## Finding the pressure that gives ScAlGaInAs4 (Pm) its desired lattice parameter a

Calculations with PET-OMAD-S, performed in UPET 0.3.1, are used to locate the pressure at which ScAlGaInAs4 (Pm) has a lattice parameter a of 7.2540 Å, within 0.0030 Å. Within this study, a crystal can be computed at 0, 0.5, 1 and 2 GPa only.

An initial run is made at 0 GPa, and it gives 7.2768 Å. It is well established that pressure usually shortens the lattice parameters. As the current result was too high, the setting 1 GPa was the sensible next choice, and it returned 7.2454 Å. A straight line through the previous two results meets the target at approximately 0.73 GPa. Running at the nearest available setting, 0.5 GPa, gives 7.2612 Å. None of the available settings reproduces 7.2540 Å within the tolerance. The two adjacent settings 0.5 GPa and 1 GPa give results on either side of it. The closest is 0.5 GPa, at 7.2612 Å, while a straight line drawn between the two results crosses the target at approximately 0.73 GPa.

The following table summarises each of these runs in turn, from the first to the last.

```
pressure (GPa)   a (Å)
0               7.2768
1               7.2454
0.5             7.2612
```